Search over share of V replaced by Nb for a target lattice parameter b of VMoS4 (single layer)

I wanted to know at which share of V replaced by Nb the lattice parameter b of VMoS4 (single layer) reaches 5.590 Å, within 0.008 Å. I answered this with calculations using r2SCAN in the unnamed code. The answer has to come from runs at 0, 33.3, 66.7 and 100 %, as I cannot run at any other setting.

I started at 0 %, which gives 5.537 Å. My first run used a setting at one end of the range, and its value came out too low. That leaves only the settings on one side, so I ran 66.7 % next. It gives 5.641 Å. Taking the last two runs and joining them by a straight line gives about 34 % for the target. Running 33.3 %, the closest available, gives 5.591 Å. The result meets the target of 5.590 Å within the tolerance, so the search ends after three runs.